# Formation energy across crystals with the spinel structure that contain sulfur: locating a match

Which of 9 crystals with the spinel structure that contain sulfur has a formation energy of -0.83 eV/atom, within 0.04 eV/atom? Candidates are calculated one by one with LDA in VASP 6.6.1. For each candidate, earlier calculations have already given the volume per atom:

```
candidate  volume per atom (Å³)
Tm2CdS4                  23.276
Co2CuS4                  14.170
MgMn2S4                  16.592
Al2CdS4                  18.841
Co2NiS4                  13.593
Sc2CdS4                  21.153
MgSc2S4                  20.617
MgCo2S4                  15.761
CaCo2S4                  17.291
```

The choice rests on earlier results for crystals with the spinel structure that contain sulfur. There, the formation energy is mostly lower where the volume per atom is larger.

1. To begin, CaCo2S4 was calculated. It gives -0.88 eV/atom.
2. The last result is below the target, so the search moves to a smaller volume per atom. MgMn2S4, with 16.592 Å³, gives -0.82 eV/atom.

Done in two runs: this crystal is the one that was looked for.